The aim of this part is to find the biaxial strain in the (0001) plane at which the mean nearest-neighbour distance of SiGe2Sn (P3m1) reaches 2.493 Å, to within 0.001 Å, using PET-OMat-S calculations in UPET 0.3.1. Only the settings -1.6, -0.8, 0, +0.8 and +1.6 % were available for the runs.

A first run was made at +0.8 % and gave 2.506 Å. It is known that stretching a crystal usually moves its atoms apart. As the current value was too high, this pointed towards -0.8 %, and that run returned 2.493 Å. That is within the tolerance, so this run concluded the search.